## Ga2GeS4 (R-3m): lattice parameter a against pressure

Aim: find the pressure at which Ga2GeS4 (R-3m) has a lattice parameter a of 3.6094 Å, within 0.0050 Å, using rev-vdW-DF2 in VASP. Calculations can be done at 0, 2, 4 and 8 GPa and at no other settings.

A first run at 2 GPa yields 3.5937 Å.

The current result is too low. This points to 0 GPa, because pressure usually shortens the lattice parameters, and the run at 0 GPa gives 3.6203 Å.

No setting meets the target 3.6094 Å. The neighbouring settings 0 GPa and 2 GPa bracket it without either result falling within tolerance, and 0 GPa comes closest with 3.6203 Å. Linear interpolation between them puts the target near 0.8 GPa.